Here the biaxial strain in the (11-20) plane is varied until the minimum direct gap of InCuO2 (P6_3/mmc) comes to 0.69 eV, allowing 0.01 eV either way. Each run is a PBE calculation in VASP. The set of settings is fixed at -1.6, -0.8, 0 and +0.8 %, and runs outside that set are not possible.

I started at 0 %, which gives 0.59 eV. This is too low. One run does not show which direction to move in, so the second run is at −1.6 %, giving 0.69 eV. This result is close enough to 0.69 eV, and the search ends after two runs.